Calculations with PBEsol in VASP serve to find the share of In replaced by Al that brings the lattice parameter c of In2O3 (R-3c) to 13.3357 Å, to within 0.0060 Å. Calculations are available only at 0, 25, 50, 75 and 100 %, so the answer must be chosen from these settings.

A first calculation at 0 % yields 14.5498 Å. The opening run, at the outermost setting, returned a value that is too high. The remaining candidates all lie on one side of it, so 50 % follows, with a result of 13.3372 Å. This meets the target of 13.3357 Å within the tolerance, and no further runs are needed.